Screening crystals that contain phosphorus for a crystal with a given band gap

We search among 11 crystals that contain phosphorus for a crystal with a band gap of 1.424 eV, within 0.060 eV. We calculate the band gap for one candidate at a time with revPBE in FLEUR MaX-R8.1. The crystal structures come from a prior relaxation with PBEsol.

The candidates and their known mean atomic mass are as follows.

```json
[
  {"candidate": "Al2SbP", "structure": "P-4m2", "mean atomic mass (u)": 52},
  {"candidate": "NbP", "structure": "WC type", "mean atomic mass (u)": 62},
  {"candidate": "ZrCu2P2", "structure": "P-3m1", "mean atomic mass (u)": 56},
  {"candidate": "Mg2PCl", "structure": "P-6m2", "mean atomic mass (u)": 29},
  {"candidate": "Ta3P2C", "structure": "R32", "mean atomic mass (u)": 103},
  {"candidate": "Al3As2P", "structure": "Imm2", "mean atomic mass (u)": 44},
  {"candidate": "In6AsP5", "structure": "Cm", "mean atomic mass (u)": 77},
  {"candidate": "In6AsP5", "structure": "P3m1", "mean atomic mass (u)": 77},
  {"candidate": "GaIn3P4", "structure": "Cmmm", "mean atomic mass (u)": 67},
  {"candidate": "Ca4AsPO", "structure": "I4mm", "mean atomic mass (u)": 40},
  {"candidate": "Al2BP3", "structure": "I-4m2", "mean atomic mass (u)": 26}
]
```

The choice of candidates follows a trend seen in earlier results for crystals that contain phosphorus. In these, a higher mean atomic mass usually comes with a smaller band gap. The search begins with Ca4AsPO, which yields 1.283 eV. To bring the value up, we move to Mg2PCl, which has a lower mean atomic mass (29 u). Its result is 1.397 eV. This crystal is therefore the one we look for, and the search ends.